Which of 16 crystals of three elements has a volume per atom of 14.151 Å³, within 0.700 Å³? We answer this one candidate at a time. Each calculation uses PBEsol in the unnamed code.

We already know the mean atomic mass of every candidate. The table lists these values.

| candidate | mean atomic mass (u) |
|---|---|
| AlGa4Co5 (P4/mmm) | 60.1 |
| La2BrCl5 (Pm) | 66.9 |
| MnCo5Pt2 (I4/mmm) | 92.5 |
| TaAl2W (P4/mmm) | 104.7 |
| ZrVC2 (P-6m2) | 41.5 |
| ZnNiO2 (P-4m2) | 39.0 |
| Si4PbC5 (I-4m2) | 38.0 |
| NaCrSe2 (R-3m) | 58.2 |
| Ti2CN (P4/nmm) | 30.4 |
| NbVMo2 (F-43m) | 83.9 |
| NiCu4Ag3 (Cm) | 79.6 |
| Mn2TeSe (R3m) | 79.1 |
| NbMoN2 (P-3m1) | 54.2 |
| In2BiSb (R3m) | 140.1 |
| SrCu2O2 (I4_1/amd) | 49.3 |
| ZnIn2F4 (I4/mmm) | 53.0 |

The choice rests on earlier results for crystals of three elements. There, a higher mean atomic mass mostly comes with a larger volume per atom. We start with In2BiSb. The result is 36.242 Å³. This is too high. So a crystal with a lower mean atomic mass comes next. That is ZnIn2F4, with a mean atomic mass of 53.0 u. It gives 16.308 Å³. A linear estimate asks for a mean atomic mass of about 43.6 u. Of the remaining crystals, ZrVC2 is nearest, with 41.5 u. This gives 12.725 Å³. The last two results define a straight line. It reaches the target at a mean atomic mass of roughly 46.1 u. The nearest candidate left is SrCu2O2, at 49.3 u, which gives 14.289 Å³. This matches the target of 14.151 Å³. The crystal sought is found after four runs.